Selecting a crystal with a target bulk modulus from crystals with the bcc structure

Calculations with PW91 in VASP are used to search 8 crystals with the bcc structure for one whose bulk modulus comes to 196 GPa, allowing a deviation of 10 GPa, with one candidate calculated at a time. For each of the candidates, the mean nearest-neighbour distance is known from previous calculations, as summarised in the table that follows.

| candidate | mean nearest-neighbour distance (Å) |
|---|---|
| V | 2.5926 |
| K | 4.5707 |
| Ba | 4.3317 |
| Nb | 2.8669 |
| Mo | 2.7409 |
| Cs | 5.3121 |
| Ta | 2.8762 |
| W | 2.7633 |

Previous results for crystals with the bcc structure suggest an opposing trend: where the mean nearest-neighbour distance is larger, the bulk modulus is mostly lower, and the search draws on this. The first candidate is K, and its bulk modulus is calculated to be 4 GPa. This falls short of the target, and the search therefore turns to a crystal with a smaller mean nearest-neighbour distance, namely Ta (2.8762 Å). Its result is 197 GPa. This crystal is therefore the one that was sought, and the search ends here.